# A crystal with the wanted minimum direct gap among crystals that contain hafnium

The target was a minimum direct gap of 2.541 eV, within 0.060 eV. The candidates were 9 crystals that contain hafnium. I calculated one at a time, with PBEsol in CP2K. I didn't relax the structures with the method used here. They had been relaxed with HSE06 beforehand.

Here are the candidates with their known mean atomic masses:

| candidate | structure | mean atomic mass (u) |
|---|---|---|
| SrHf2PbO6 | Imm2 | 74.78 |
| CaHf2PbO6 | Imm2 | 70.03 |
| SrHfO3 | R-3c | 62.82 |
| HfO2 | Pnma | 70.16 |
| Ba3Zr2HfO9 | P-3m1 | 61.13 |
| HfZn2SnO6 | R3 | 52.40 |
| BaHf2PbO6 | Imm2 | 79.75 |
| HfO2 | P2_1/c | 70.16 |
| HfCd4SiO8 | P2/m | 56.01 |

Among crystals that contain hafnium, a higher mean atomic mass mostly goes with a larger minimum direct gap. That guides the choice here. The first candidate was CaHf2PbO6. Its minimum direct gap came out at 3.449 eV. The result was above the target. So I went to a lower mean atomic mass and chose Ba3Zr2HfO9 (61.13 u). That gave 3.455 eV. That didn't follow the rule. The result for Ba3Zr2HfO9 moved away from the target, so more than mean atomic mass matters here. I kept going. Since the result is above the target, I picked a crystal with a lower mean atomic mass: HfZn2SnO6, at 52.40 u. It gives 2.572 eV. This one fits, so I stopped here.